We determine the biaxial strain in the (001) plane at which the density of states near the Fermi level of Si2GeC (P-4m2) reaches 0.242 states/eV per atom, within 0.005 states/eV per atom, using WC calculations in Elk 10.4.9. The crystal structures had been relaxed with PBE before these calculations. Calculations are available only at -2, -1, 0, +1 and +2 %.

Starting at 0 %, we obtain 0.204 states/eV per atom. The value is too low. One run cannot indicate the direction, so we add a second run at -1 %, which gives 0.224 states/eV per atom. Drawing a straight line through the last two results gives about -1.9 % for the target. At -2 %, the nearest setting available, the result is 0.239 states/eV per atom. This value falls within the tolerance, and no further runs are needed.